We wish to determine the strain along [100] under uniaxial stress for which Ta3CN2 (Amm2) has a volume per atom of 11.574 Å³, allowing a tolerance of 0.008 Å³. Each trial is a calculation with PBEsol, carried out in CP2K 2026.2. Only the settings 0, +0.8, +1.6 and +2.4 % may be used for runs. Intermediate values are not accessible.

Starting at 0 %, we obtain 11.409 Å³. We know from physics that stretching a crystal usually gives it more volume. With the present value too low, the appropriate next setting is +0.8 %, and the calculation there gives 11.465 Å³.

A straight line through the last two runs reaches the target at about +2.36 %. The nearest available setting is +2.4 %, which gives 11.578 Å³. This value is close enough to 11.574 Å³, and the search is complete after three runs.